# The formation energy of crystals that contain tantalum: looking for a match

The task is to find, among 10 crystals that contain tantalum, a crystal with a formation energy of −0.99 eV/atom give or take 0.04 eV/atom. We work through the candidates one by one, using PBE+D3(BJ) in GPAW 26.7.0. We already know the mean atomic mass of all candidates, as the following table shows.

| candidate | mean atomic mass (u) |
|---|---|
| Ta2PdP3F3 (Cm) | 69 |
| TaNbBr5Cl3 (P1) | 78 |
| Ta3VSeS7 (P3m1) | 75 |
| TaSbP2I2 (P-6m2) | 103 |
| TaWS4 (C2/m) | 82 |
| TaNbSe2S2 (P-6m2) | 83 |
| TaAs2 (I4/mmm) | 110 |
| Ta2PdSe5 (Cmcm) | 108 |
| Ta2Mo2Se3S5 (Pm) | 79 |
| Ta2Mo2O11 (R-3m) | 49 |

For crystals that contain tantalum, earlier results point to a simple trend: the mean atomic mass and the formation energy tend to rise together, so a higher mean atomic mass mostly means a higher formation energy. That trend guides our choice.

1. The first candidate is TaSbP2I2, and its formation energy comes out at −0.20 eV/atom.
2. We are too high, which points to a crystal with a lower mean atomic mass. With 78 u, TaNbBr5Cl3 fits, and it gives −1.23 eV/atom.
3. Joining the last two results with a straight line points to a mean atomic mass of about 84 u. Among the remaining crystals, TaNbSe2S2 is closest with 83 u. It yields −0.99 eV/atom.

This is the crystal that meets the target, found after three runs.